This example shows how to search for the share of As replaced by P that brings the longitudinal speed of sound of AlInBiAs (R3m) to 3.67 km/s, within 0.01 km/s. Each run is a PBE calculation in the unnamed plane-wave code. Runs are possible at 0, 33.3, 66.7 and 100 %, and at no other settings in between or beyond these.

Our first calculation is at 100 %. The result is 3.83 km/s.

Our first run sat at one end of the range of settings, and the value it gave was too high. The only way forward is towards the other end, so we try 33.3 % next and obtain 3.67 km/s.

The result is close enough to the target value of 3.67 km/s, so no further runs are needed.